We search among 10 crystals with the zinc-blende structure for one with a lattice parameter a of 4.6110 Å within 0.0700 Å, computing one candidate after the other with MACE-MPA-0 in MACE. Each candidate comes with a known mean atomic mass, listed below.

```
candidate  mean atomic mass (u)
HgS                      116.33
TaAs                     127.94
AlSb                      74.37
BSb                       66.28
GeC                       42.32
GaSb                      95.74
InSb                     118.29
AgBr                      93.89
CuO                       39.77
CdSe                      95.69
```

Earlier results for crystals with the zinc-blende structure show that those with a higher mean atomic mass mostly have a larger lattice parameter a. We use this to guide the choice.

1. First we compute TaAs and find a lattice parameter a of 5.8134 Å.
2. The result exceeds the target. Next comes AlSb, whose mean atomic mass is lower at 74.37 u, and it yields 6.2085 Å.
3. AlSb goes against the rule of thumb and moves away from the target. The mean atomic mass alone does not decide, and we go on. We need a lower mean atomic mass and take CuO, with 39.77 u. It returns 4.5273 Å.
4. A linear estimate from the last two results suggests a mean atomic mass of roughly 41.49 u. The closest remaining candidate is GeC (42.32 u), which yields 4.6241 Å.

That matches the target 4.6110 Å within the tolerance, and the search stops at this crystal after four runs.